Finding the biaxial strain in the (001) plane at which MgSn5O6 (P4mm) reaches a target in-plane stress

We sought the biaxial strain in the (001) plane at which the in-plane stress of MgSn5O6 (P4mm) reaches 1.52 GPa, within 0.30 GPa, using rev-vdW-DF2 calculations in VASP 6.6.1. Only the settings -2, -1, +1 and +2 % are accessible in the present set of runs.

Our initial setting of −2 % gives −3.57 GPa.

At this stage the result was too low. It is known that more stretching needs more tensile stress, so −1 % was chosen next, giving −1.73 GPa.

At +1 %, the setting closest to the linear estimate of +0.8 %, the result is 1.60 GPa.

This lies within the tolerance, and the search for 1.52 GPa ended after three runs.